**Finding a crystal with a target elastic constant C11 among crystals of three elements**

We searched 12 crystals of three elements for one with an elastic constant C11 of 130 GPa, to within 10 GPa. Candidates were calculated one after the other with GFN1-xTB in tblite 0.8.0. For each candidate, the mean nearest-neighbour distance is already known from earlier calculations, as listed below.

| candidate | mean nearest-neighbour distance (Å) |
|---|---|
| Si3Ge4Sn (P-43m) | 2.481 |
| Ga3BAs4 (P-43m) | 2.288 |
| WSeS (P-6m2) | 2.467 |
| Al2In3P5 (I-4m2) | 2.493 |
| Ag5I4F (I4/mmm) | 2.752 |
| TiSi5N8 (F-43m) | 1.864 |
| ZrTi4N5 (R-3m) | 2.094 |
| In4SbP3 (P-43m) | 2.617 |
| ZnAg6Cl8 (Fm-3m) | 2.618 |
| Si6Ge7Sn (R3) | 2.466 |
| Ga2InAs3 (P6_3mc) | 2.486 |
| Ti3CN2 (P-3m1) | 2.089 |

Among crystals of three elements, a larger mean nearest-neighbour distance mostly goes with a lower elastic constant C11, according to earlier results. This guides which candidate to try next.

The search begins with ZrTi4N5. Its elastic constant C11 is 408 GPa. Since the result is too high, we moved to a larger mean nearest-neighbour distance and calculated ZnAg6Cl8 (2.618 Å), obtaining 88 GPa. A straight line through the last two results puts the target at a mean nearest-neighbour distance of about 2.549 Å. Of the candidates left, Al2In3P5 comes nearest (2.493 Å), and it gives 113 GPa. The linear estimate based on the last two results is a mean nearest-neighbour distance of about 2.408 Å. We therefore calculated Si6Ge7Sn, whose mean nearest-neighbour distance of 2.466 Å is the closest among those left, and obtained 131 GPa. This crystal is the one we were looking for, and the search ends here.